In this exercise we ask at which strain along [0001] under uniaxial stress the transverse strain of Lu (hcp) reaches -0.159 %, within 0.030 %. We answer it with r2SCAN calculations in the unnamed code. Only the settings -2, -1, +1 and +2 % are open to us, so we work with these.

Run one is at +2 % and yields -0.313 %. The value so far is too low. Since a crystal that is stretched in one direction usually shrinks across it, the next setting should be -1 %. It gives 0.149 %. From the last two results, a straight line suggests about +1.0 %. So we try +1 %, the nearest available setting. The result is -0.154 %. The result falls within the tolerance, so the search is finished after three runs.